### Finding an electron affinity match among films with (010) faces that contain sulfur

Which of 11 films with (010) faces that contain sulfur has an electron affinity of 3.417 eV, within 0.100 eV? Candidates are calculated one by one with r2SCAN in the unnamed code. Earlier calculations supply band gap for all candidates, listed below.

```
candidate	crystal structure	film	band gap (eV)
Ga2In2Te5S(010)	Cm	4.2 Å	1.61
TiS2(010)	Pca2_1	11.8 Å	0.50
Na2In3AgS6(010)	C2/m	17.0 Å	1.63
InAgS2(010)	Pna2_1	4.1 Å	2.33
SrSnS2(010)	P2_1/c	17.5 Å	1.89
Mg2SnS3(010)	Immm	5.5 Å	2.44
Ag2GeTeS2(010)	Imm2	5.9 Å	0.67
InBiS2(010)	P2_1/m	11.1 Å	0.68
BaSrZn2S2O2(010)	Amm2	7.7 Å	2.46
SrS3(010)	Aea2	8.1 Å	1.77
Cu2GeS3(010)	Imm2	5.5 Å	0.18
```

For films with (010) faces that contain sulfur, a larger band gap has mostly gone with a smaller electron affinity in earlier results. That trend steers the selection.

First candidate: BaSrZn2S2O2(010). Electron affinity: 2.354 eV. Result too low. Next candidate Na2In3AgS6(010), band gap 1.63 eV, smaller than before. Result 3.538 eV. Linear estimate: band gap near 1.71 eV. SrS3(010), at 1.77 eV, is nearest among those left and gives 3.417 eV. This crystal meets the target within tolerance. The search stops here.